**Finding the thickness of a film with (100) faces at which TaVO5 (Pmn2_1) reaches a target electron affinity**

The question here is at which thickness of a film with (100) faces the electron affinity of TaVO5 (Pmn2_1) reaches 4.855 eV, within 0.010 eV. Calculations with PBE in VASP are used to answer it. Within this work, runs are possible at 3.8, 5.6, 7.5 and 9.4 Å and at no other settings.

Starting at 5.6 Å, the calculation gives 4.819 eV. This is too low, and a single run does not show which way to go, so a second run is made at 3.8 Å. It gives 4.742 eV. The direction of the last step was wrong, and 7.5 Å, on the opposite side, is tried next. The result is 4.854 eV. This is within the tolerance, so the search ends here.

For reference, every run discussed in this section is collected in the following table in chronological order.

<table>
<tr><th>thickness (Å)</th><th>electron affinity (eV)</th></tr>
<tr><td>5.6</td><td>4.819</td></tr>
<tr><td>3.8</td><td>4.742</td></tr>
<tr><td>7.5</td><td>4.854</td></tr>
</table>